## A target work function among films with (110) faces that contain ruthenium

The task is to find, among 10 films with (110) faces that contain ruthenium, a crystal with a work function of 4.708 eV, to within 0.030 eV. Each candidate is calculated separately with PBEsol in GPAW. Earlier calculations provide a useful starting point. The table lists the mean nearest-neighbour distance of every candidate.

\begin{tabular}{lrrr}
\hline
candidate & crystal structure & film & mean nearest-neighbour distance (Å) \\
\hline
ZrRu(110) & CsCl type & 11.4 Å & 2.73 \\
Ti2CuRu(110) & P4/mmm & 4.3 Å & 2.48 \\
TiNbRu2(110) & Heusler & 4.4 Å & 2.53 \\
Zr5Pt2Ru3(110) & – & 11 Å, Pt at the surface & 2.77 \\
TiRuO4(110) & I4\_1md & 9.3 Å & 1.86 \\
ScRu(110) & CsCl type & 11.2 Å & 2.70 \\
TaAlRu2(110) & P4/mmm & 8.7 Å & 2.59 \\
AlGaIrRu(110) & P4mm & 4.2 Å & 2.54 \\
TiTaRu2(110) & P4/mmm & 8.7 Å & 2.61 \\
TiCuRu2(110) & P4/mmm & 6.5 Å & 2.52 \\
\hline
\end{tabular}

We can make use of earlier results for films with (110) faces that contain ruthenium. In those, the mean nearest-neighbour distance and the work function mostly move in opposite directions, so a larger mean nearest-neighbour distance points to a smaller work function.

The search opens with TiCuRu2(110), whose work function turns out to be 4.829 eV. That is too high, so next we pick a crystal with a larger mean nearest-neighbour distance: TaAlRu2(110), at 2.59 Å. It gives 4.743 eV. Following the straight line through the last two results leads to a mean nearest-neighbour distance near 2.62 Å. The best match left is TiTaRu2(110), at 2.61 Å. Its value is 4.657 eV. The search ends here without a match. Judging by the results so far and the rule that guided the search, the wanted crystal should have a mean nearest-neighbour distance between 2.59 Å and 2.61 Å. None of the untried candidates falls in that range. The closest result came from TaAlRu2(110), at 4.743 eV.